## How I found the pressure for a chosen density in GaRu (CsCl type)

I wanted to find the pressure at which GaRu (CsCl type) has a density of 10.77 g/cm³, give or take 0.02 g/cm³, and used PET-MAD-S 1.6 in UPET to get there. Runs are only possible at 0, 1.5, 3, 4.5 and 6 GPa, so I'll stick to those.

First I tried 0 GPa. That gives 10.52 g/cm³. The result so far is too low, and pressure raises the density. That points to 3 GPa, and the run there gave 10.69 g/cm³.

Fitting a straight line to the last two points puts the target near 4.4 GPa, so I ran the closest available setting, 4.5 GPa, and got 10.77 g/cm³. That falls inside the tolerance, and the search took three runs in total.